Candidates are taken from 12 crystals that contain cadmium and calculated one by one with Quantum ESPRESSO 7.5 at the PBE level, until one has a minimum direct gap within 0.07 eV of 1.10 eV.

The formation energy of each candidate is known from earlier calculations:

```
candidate,formation energy (eV/atom)
Mg5Cd2O7 (I4/mmm),-2.10
Mg2Cd2TeSe3 (Cm),-0.85
Cd7SeS6 (R3m),-0.64
TiCdSbN (P3m1),-0.05
Nb2Cd2O7 (Fd-3m),-2.11
CdPb2S3 (P-3m1),-0.53
CdHClO (P6_3mc),-1.10
BeCd2SeS2 (P3m1),-0.65
Zn4CdSe4S (R3m),-0.68
Zn4CdSe4S (Imm2),-0.70
Cd4Se3S (Cm),-0.62
Cd5TeSeS3 (Imm2),-0.58
```

Earlier results for crystals that contain cadmium show that those with a higher formation energy mostly have a smaller minimum direct gap. This guides the choice of candidates.

The first candidate is Cd4Se3S. Its minimum direct gap is 0.59 eV.

Since the value is below the target, CdHClO is chosen for its lower formation energy (-1.10 eV/atom). Result: 2.45 eV.

Linear estimate from the last two results: formation energy ≈ -0.75 eV/atom. Nearest remaining candidate: Zn4CdSe4S (Imm2) (-0.70 eV/atom), result 1.08 eV.

This crystal fits the search, which ends after three runs.